Finding a target lattice parameter a among crystals with the rock-salt structure

Using BLYP+D3(BJ) in VASP, we calculate the lattice parameter a of 11 crystals with the rock-salt structure one by one until one reaches 6.2302 Å, within 0.0700 Å.

The following table gives the known mean atomic mass of every candidate.

```json
[
  {"candidate": "KBr", "mean atomic mass (u)": 60},
  {"candidate": "KF", "mean atomic mass (u)": 29},
  {"candidate": "CaO", "mean atomic mass (u)": 28},
  {"candidate": "LaSb", "mean atomic mass (u)": 130},
  {"candidate": "InTe", "mean atomic mass (u)": 121},
  {"candidate": "HfC", "mean atomic mass (u)": 95},
  {"candidate": "TiTe", "mean atomic mass (u)": 88},
  {"candidate": "VH", "mean atomic mass (u)": 26},
  {"candidate": "NaCl", "mean atomic mass (u)": 29},
  {"candidate": "MgS", "mean atomic mass (u)": 28},
  {"candidate": "SnTe", "mean atomic mass (u)": 123}
]
```

Within crystals with the rock-salt structure, the lattice parameter a has mostly been larger where the mean atomic mass is higher, according to earlier results. This rule, limited to crystals with the rock-salt structure, steers the choice of candidates.

First calculated is HfC, and the result is 4.6247 Å. Since the result lies below the target, we turn to a crystal with a higher mean atomic mass. This is LaSb, at 130 u, and it gives 6.4703 Å. The last two points, on a straight line, reach the target at a mean atomic mass near 125 u. The nearest candidate still untried is SnTe (123 u), which gives 6.3542 Å. A straight line through the last two results puts the target at a mean atomic mass of about 116 u. Of the candidates left, InTe comes nearest (121 u), and it gives 6.2358 Å. The result for InTe, 6.2358 Å, meets the target. In total the search needed four runs.